# Setting the volume per atom of ZnCdSeS (Pm) by strain along [010] under uniaxial stress

The aim is the strain along [010] under uniaxial stress at which the volume per atom of ZnCdSeS (Pm) comes to 23.783 Å³, within 0.020 Å³. The runs use Stillinger-Weber in LAMMPS. No setting other than -2, -1, 0, +1 and +2 % can be run.

Starting at -2 %, the value is 23.468 Å³. It is known that stretching a crystal usually gives it more volume. The value so far is too low, so the search continues with 0 %, which yields 23.686 Å³. By a linear estimate the target lies at about +0.9 %. The run at +1 %, the nearest setting, gives 23.794 Å³. This matches the target within the tolerance. The search ends here, after three runs.

The complete list of runs, in the sequence they were carried out, is given here.

| strain (%) | volume per atom (Å³) |
|---|---|
| -2 | 23.468 |
| 0 | 23.686 |
| 1 | 23.794 |